# Maximum zone-centre phonon frequency without LO shift of ZnHgSeS (P3m1) as a function of biaxial strain in the (10-10) plane

The aim of this series of runs is to find the biaxial strain in the (10-10) plane at which the maximum zone-centre phonon frequency without LO shift of ZnHgSeS (P3m1) reaches 292 cm⁻¹, within 1 cm⁻¹. Each run is a PBEsol calculation in VASP 6.6.1. Runs can be carried out at -4.5, -3, -1.5 and 0 % and at no other settings.

The search begins at -3 %, where the result is 310 cm⁻¹.

The value is above the target. Since one run alone does not tell in which direction to go, a second one follows at 0 %, giving 293 cm⁻¹. The result falls within the tolerance around the target 292 cm⁻¹, which ended the search after two runs.